The goal is a band gap of 4.76 eV, within 0.20 eV. We test 11 crystals that contain oxygen one by one, using PBE0@PBE in GPAW 26.7.0. All geometries had been optimized with PBEsol before this work.

The mean atomic mass is known for every candidate. It is listed below.

| candidate | structure | mean atomic mass (u) |
|---|---|---|
| Li3AlGa2S5O | Cm | 30.30 |
| Li4H4SeSO10 | P1 | 15.14 |
| SiCO4 | P6_3mc | 17.35 |
| K2TaNbO6 | Fm-3m | 44.80 |
| SiO2 | rutile | 20.03 |
| Cs2TaNbO6 | Fm-3m | 63.57 |
| Mg2ZnO3 | Immm | 27.00 |
| MgSn2O5 | Cmcm | 42.71 |
| MgZn2CdO4 | P3m1 | 41.43 |
| Ba2ZrSnO6 | P4/mmm | 58.06 |
| Sr2SeSO6 | Pm | 38.23 |

Earlier results for crystals that contain oxygen show that a higher mean atomic mass mostly goes with a smaller band gap. This guides the choice.

First, Cs2TaNbO6: the band gap is 3.94 eV.

Since this is too low, a crystal with a lower mean atomic mass is taken next: Ba2ZrSnO6, with a mean atomic mass of 58.06 u, which gives 4.77 eV.

Ba2ZrSnO6 gives 4.77 eV and so meets the target of 4.76 eV after two runs.